Oxygen-doped crystals that contain nitrogen: selection by substitution energy

For 13 oxygen-doped crystals that contain nitrogen, the question is which one reaches a substitution energy of 0.42 eV within 0.10 eV. One candidate after another is calculated with PBEsol, using VASP. Each candidate's distance to the site's neighbours, from earlier calculations, appears in the table below.

```
candidate	crystal structure	defect	mean distance to neighbours (Å)
Zr3CN	R3c	O-doped, cell of 30 atoms	2.3060
YSc4N5	R-3m	O-doped, cell of 30 atoms	2.2983
NbN	WC type	O-doped, cell of 36 atoms	2.2358
YSc3AlN5	Cm	O-doped, cell of 30 atoms	2.3041
HfNbN2	P-6m2	O-doped, cell of 36 atoms	2.2605
YSc2InN4	I4/mmm	O-doped, cell of 32 atoms	2.3568
HfN	zinc blende	O-doped, cell of 32 atoms	2.1368
Sc2InN3	P-3m1	O-doped, cell of 24 atoms	2.3183
Hf3CN2	P-3m1	O-doped, cell of 24 atoms	2.3238
Ti4CN	I-4m2	O-doped, cell of 30 atoms	2.0892
ZnSnN2	R3m	O-doped, cell of 28 atoms	2.1837
Si3Ge3N8	R3	O-doped, cell of 28 atoms	1.8848
Cr2N	P-31m	O-doped, cell of 27 atoms	1.9175
```

Guided by earlier results for oxygen-doped crystals that contain nitrogen, in which a larger distance to the site's neighbours mostly came with a lower substitution energy, the search picks its candidates accordingly. Calculation begins with O-doped Hf3CN2, which gives -1.11 eV. A smaller distance to the site's neighbours is needed after this low result, and O-doped Ti4CN, at 2.0892 Å, is calculated next, giving -1.67 eV. Against expectation from the distance to the site's neighbours, the value for O-doped Ti4CN lies further from the target. Other factors evidently play a part, and the search continues. Since the result falls short of the target, the next candidate is O-doped Si3Ge3N8, with a smaller distance to the site's neighbours of 1.8848 Å. Its result is 0.48 eV. This crystal is therefore the one sought, and the search ends.